The aim is to find the thickness of a film with (010) faces that brings the density of states near the Fermi level of NiPtSi2 (Pmc2_1) to 0.48 states/eV per atom, within 0.01 states/eV per atom. We answer this with LDA in SIESTA. The available settings are limited to 5.7, 11.5, 17.2 and 22.9 Å.

At 22.9 Å, the first calculation yields 0.36 states/eV per atom.
Since the first run starts from the edge of the range and gives too low a value, the search can only move one way. The run with 11.5 Å follows and gives 0.48 states/eV per atom.
This meets the target: at 11.5 Å, the value is 0.48 states/eV per atom, after two runs in total.